## Crystals of space group Fm-3m with a chosen maximum atomic spin moment

Using SIESTA with PBE, the maximum atomic spin moment is calculated for one of 9 crystals of space group Fm-3m after another, until one comes within 0.050 μB of 2.536 μB. Before these calculations, all structures had been relaxed with PBEsol. Here are the candidates together with their density of states near the Fermi level, as found in earlier calculations.

| candidate | DOS within 0.2 eV of the Fermi level (states/eV per atom) |
|---|---|
| Sr2FeSeO6 | 0.092 |
| CaLaMn2O6 | 0.135 |
| La2TiFeO6 | 0.246 |
| K2MnAgF6 | 0.204 |
| Fe3Sn | 0.820 |
| K2MnCuF6 | 0.171 |
| K2MnAuF6 | 0.145 |
| AlFe3 | 0.822 |
| Sr2CoMoO6 | 0.405 |

As a guide, earlier results show that crystals of space group Fm-3m with a higher density of states near the Fermi level mostly have a smaller maximum atomic spin moment.

A first calculation for K2MnAgF6 yields a maximum atomic spin moment of 3.701 μB. Too high. Moving to a higher density of states near the Fermi level, the next choice is Fe3Sn (0.820 states/eV per atom), which yields 2.554 μB. So this is the crystal in question, and the search stops after two runs.